# Screening crystals of 5 elements for a target minimum direct gap

To find a crystal among 14 crystals of 5 elements with a minimum direct gap of 2.222 eV (within 0.100 eV), candidates were calculated one after another at the HSE06@PBE level using GPAW. Structural relaxation preceded these calculations and was done with PBEsol. For every candidate, the mean atomic mass was available beforehand and is given below.

\begin{tabular}{lrr}
\hline
candidate & structure & mean atomic mass (u) \\
\hline
CsKY2Cd2N4 & I-42m & 63 \\
Al2GaInSbAs3 & Amm2 & 73 \\
Zn2Be2Te2SeS & P3m1 & 64 \\
Zn8Cd2TeSeS8 & Pm & 61 \\
SrMgZrHfO6 & Pmm2 & 48 \\
Mg4ZrSi2SnN8 & P1 & 30 \\
KPH2SO3 & Cm & 19 \\
Ca2MgHgI2N2 & Cmm2 & 73 \\
HfSi2Ge4SnO16 & C2/m & 37 \\
ZnCdGePbO6 & R3 & 55 \\
NaTaNbAgO6 & R3 & 50 \\
Na2Li2Ta3NbO12 & R3 & 44 \\
Rb2Se2SN2O3 & Pm & 44 \\
Mg4HfSi2SnN8 & P1 & 35 \\
\hline
\end{tabular}

The choice among the candidates is guided by earlier results for crystals of 5 elements, in which a higher mean atomic mass mostly came with a smaller minimum direct gap. The search starts with Zn8Cd2TeSeS8, which yields a minimum direct gap of 1.555 eV. The value lies below the target, and the next candidate, ZnCdGePbO6, has a lower mean atomic mass of 55 u. It yields 2.154 eV. This matches the target of 2.222 eV within the tolerance, so this crystal is the one in question.